Which of 10 crystals that contain nitrogen has a band gap of 2.19 eV, within 0.09 eV? We calculate the band gap with LDA in GPAW, one candidate at a time. Geometry: relaxed with rev-vdW-DF2 before the calculations shown here.

Each candidate has a known mean atomic mass, as follows:

| candidate | structure | mean atomic mass (u) |
|---|---|---|
| AlB2N3 | Fmm2 | 15.10 |
| AlB5P3N3 | P3m1 | 18.00 |
| P4IN | P3m1 | 44.13 |
| Ga3B3Sb2N4 | P-6m2 | 45.10 |
| ScBN2 | P3m1 | 20.95 |
| B2SbN3 | C2/m | 30.90 |
| AlGaBN3 | P3m1 | 24.92 |
| MnBN2 | P-6m2 | 23.44 |
| GaB5P3N3 | P-6m2 | 21.56 |
| BN | zinc blende | 12.41 |

Among crystals that contain nitrogen, earlier results link mean atomic mass and band gap: those with a higher mean atomic mass mostly have a smaller band gap. This helps us pick.

We start with P4IN. The result is 0.00 eV.

Too low. We move to a lower mean atomic mass and pick MnBN2, whose mean atomic mass is 23.44 u. This gives 0.00 eV.

The result is below the target. Next: a crystal with a lower mean atomic mass, namely BN (12.41 u). Result: 4.40 eV.

From a straight line through the two most recent points, a mean atomic mass of about 17.95 u is expected to meet the target. Among those left, AlB5P3N3 (18.00 u) is nearest, and its result is 0.00 eV.

A straight line through the last two results reaches the target at a mean atomic mass near 15.22 u. The closest candidate still left is AlB2N3 (15.10 u), which gives 2.12 eV.

So this is the crystal we were looking for.